The search covers 11 crystals of space group Cmcm. Its aim is a density of 6.994 g/cm³, within 0.100 g/cm³. Each step is one calculation with LDA in CP2K. The following table lists each candidate with its mean atomic mass.

```
candidate  mean atomic mass (u)
ZrSi                         60
VCdO3                        42
GeH4                         15
TiAl2O5                      23
NiHS2                        31
NiSnH3                       36
CdAgAsO4                     51
SiH4                          6
CaSO4                        23
MnTe                         91
SnH4                         25
```

The choice of candidate follows a rule for crystals of space group Cmcm. In earlier results, a higher mean atomic mass mostly came with a higher density. First, CdAgAsO4 is calculated. It gives 6.594 g/cm³. The result falls short. Next comes ZrSi, with a higher mean atomic mass of 60 u. The calculation gives 5.869 g/cm³. The step to ZrSi went the wrong way. The rule of thumb does not always hold. The mean atomic mass is one factor among others. A result that is too low calls for a higher mean atomic mass. The candidate MnTe has 91 u. It yields 7.042 g/cm³. With this result the search is complete after three runs. This crystal is the answer.